## Selection of a crystal with a chosen elastic constant C44 from crystals that contain indium

Candidates from a set of 10 crystals that contain indium are calculated in turn, with r2SCAN in the unnamed code, until one has an elastic constant C44 within 3.00 GPa of 24.92 GPa. Earlier calculations give the formation energy for every candidate. The values are as follows.

| candidate | structure | formation energy (eV/atom) |
|---|---|---|
| InAuSb2 | P-4m2 | 0.01 |
| AlInCu2O4 | P-3m1 | -1.70 |
| MgGaInO4 | R3m | -2.25 |
| ScAlGaInO6 | R3 | -2.70 |
| Sc2InCuO4 | P-6m2 | -2.66 |
| AlInO3 | R3c | -2.52 |
| GaIn2P3 | P3m1 | -0.39 |
| GaInTe3 | R32 | -0.24 |
| ScInTe2 | R-3m | -1.01 |
| GaIn2SbAs2 | P3m1 | -0.28 |

The choice is guided by earlier results for crystals that contain indium. In these, a higher formation energy mostly accompanies a lower elastic constant C44.

Starting with ScInTe2, the result is 28.81 GPa.

Since the value is too high, the search moves to a higher formation energy. GaIn2P3, with -0.39 eV/atom, gives 34.56 GPa.

The rule of thumb fails for GaIn2P3, whose result moved away from the target. The formation energy is therefore only a partial guide, and the search continues. Since the value is too high, the search moves to a higher formation energy. GaInTe3, with -0.24 eV/atom, gives 4.08 GPa.

A value below the target calls for a lower formation energy. The choice is GaIn2SbAs2, whose formation energy is -0.28 eV/atom, and its result is 26.29 GPa.

The search is complete. This crystal is the one that was looked for.